Problem: find one of 13 crystals of space group P-6m2 that contain fluorine with a band gap of 2.08 eV, allowing 0.10 eV. Calculations use r2SCAN in VASP 6.6.1, one candidate at a time. Values of formation energy for the candidates, known from earlier calculations, are given in the table.

```
candidate  formation energy (eV/atom)
KSrGeO3F                       -2.367
RbCaCO3F                       -2.622
Zn2PF                          -1.017
KSrCO3F                        -2.624
NaSrCO3F                       -2.511
NaZnCO3F                       -1.887
KZnCO3F                        -1.871
SrAgCO3F                       -2.018
KBaGeO3F                       -2.361
CsCdCO3F                       -1.852
RbZnCO3F                       -1.803
KCdCO3F                        -1.926
RbCdCO3F                       -1.903
```

In earlier results for crystals of space group P-6m2 that contain fluorine, crystals with a higher formation energy mostly have a smaller band gap. This rule, which applies to crystals of space group P-6m2 that contain fluorine, directs the search.

1. A first calculation, for KSrGeO3F, yields a band gap of 3.26 eV.
2. The result exceeds the target. We therefore choose SrAgCO3F, whose formation energy is higher (-2.018 eV/atom), and obtain 2.32 eV.
3. Drawing a straight line through the last two points gives a target formation energy of about -1.929 eV/atom. The candidate closest to this is KCdCO3F, with -1.926 eV/atom. It yields 2.62 eV.
4. KCdCO3F does not follow the expected trend, and its result lies further from the target. Factors other than the formation energy play a part. We continue. Since the value exceeds the target, the next candidate was chosen with a higher formation energy. This is RbZnCO3F, at -1.803 eV/atom, and the result was 1.68 eV.
5. Linear estimate from the last two points: a formation energy of about -1.855 eV/atom. The closest remaining candidate is CsCdCO3F, at -1.852 eV/atom, which gives 2.06 eV.

Since this agrees with the target 2.08 eV, the crystal sought has been found.